# Searching crystals that contain zinc for a target maximum zone-centre phonon frequency without LO shift

The question is which of 8 crystals that contain zinc comes within 6 cm⁻¹ of a maximum zone-centre phonon frequency without LO shift of 187 cm⁻¹. Calculations with PBEsol in Quantum ESPRESSO 7.5 check one candidate at a time.

Each candidate already has a calculated bulk modulus. The values are these:

| candidate | bulk modulus (GPa) |
|---|---|
| ZnS (P6_3mc) | 79.2 |
| RbZnF3 (cubic perovskite) | 79.3 |
| ZnTe (wurtzite) | 51.9 |
| SrZnNF (P4/nmm) | 86.4 |
| CaZn2As2 (P-3m1) | 65.2 |
| BaZnAsF (P4/nmm) | 56.4 |
| Zn3CdSeS3 (R3m) | 70.6 |
| CaZnAsF (P4/nmm) | 65.8 |

Among crystals that contain zinc, earlier results show that a higher bulk modulus mostly goes with a higher maximum zone-centre phonon frequency without LO shift. This guides the choice. The first calculation treats BaZnAsF and yields 275 cm⁻¹. That is too high, so the next candidate has a lower bulk modulus: ZnTe, at 51.9 GPa. It gives 187 cm⁻¹. This is the crystal sought. The search takes two runs in all.